The aim of this experiment is to find the share of Cs replaced by Rb at which Cs2BrCl (P4/mmm) has a mean nearest-neighbour distance of 3.4366 Å, with a tolerance of 0.0050 Å. The runs use PBE in Quantum ESPRESSO. Calculations are available only at the following settings: 0, 25, 50, 75 and 100 %.

The first run, at 75 %, gives 3.4475 Å. The result exceeds the target. With only one run the direction is unclear, so 50 % is tried as a second point and gives 3.5137 Å.

The value moved away from the target. We therefore go to the other side, to 100 %, and obtain 3.4339 Å. That is within the tolerance, and no further run is needed.